Selecting from crystals that contain germanium by band gap

Using ABINIT 10.8.3 with PBE, we screen 10 crystals that contain germanium one by one for a band gap of 0.382 eV within 0.020 eV. Structures were relaxed beforehand with rev-vdW-DF2.

Already known for all candidates is the mean atomic mass, shown below.

```
candidate,structure,mean atomic mass (u)
Ge8Se7S,Cm,73
Sc2Ge2Te5,P-3m1,97
SnGeSiC,P3m1,58
Si3GePb2C4,P3m1,62
Si3GeSn2C4,P3m1,44
Ge2Sb2Te5,P-3m1,114
LaGe2SbTe5,P3m1,116
ScGe2SbTe5,P3m1,106
YGe2SbTe5,P3m1,110
Si4GeSnC4,P3m1,35
```

Earlier results for crystals that contain germanium show that a higher mean atomic mass mostly goes with a larger band gap, which guides the choice.

We start with LaGe2SbTe5, whose band gap comes out as 0.596 eV. This is too high, so a crystal with a lower mean atomic mass follows: ScGe2SbTe5 (106 u), giving 0.395 eV. This crystal meets the target of 0.382 eV, ending the search after two runs.